The question was which strain along [11-20] under uniaxial stress gave SnS2 (P6_3mc) an onset of strong absorption of 3.021 eV, within 0.008 eV. It was answered with calculations using r2SCAN in VASP. All structures used here had been relaxed beforehand with HSE06+D3. Only the settings -2, -1, 0, +1 and +2 % were available for the runs.

A first calculation was made at 0 %. The result was 3.111 eV.

Being too high, the first result alone did not indicate which way to move. A second run at +2 % gave 3.022 eV.

This value was accepted as within the tolerance, which ended the search.